For Pb2SO5 (C2/m), the biaxial strain in the (001) plane is sought at which the band gap comes to 3.60 eV, with a tolerance of 0.01 eV. The runs are r2SCAN calculations performed in VASP 6.6.1. Only the settings -1, 0, +1 and +2 % are accessible to the calculations.

At +2 %, the first calculation yields 3.51 eV. The search began at an extreme of the available settings. The value obtained there was too low, which leaves only settings on one side. Of these, +1 % is taken next and gives 3.55 eV. Linear estimation from the last two results places the target near -0.3 %. The closest setting available is 0 %, where the value is 3.58 eV. A linear estimate from the last two runs gives about -0.7 %. Since -1 % is the nearest available setting, it is used next, yielding 3.60 eV. With this result inside the tolerance, the search ends.

The table below lists every run from the preceding description, ordered by time of execution.

\begin{tabular}{lr}
\hline
strain (\%) & band gap (eV) \\
\hline
2 & 3.51 \\
1 & 3.55 \\
0 & 3.58 \\
-1 & 3.60 \\
\hline
\end{tabular}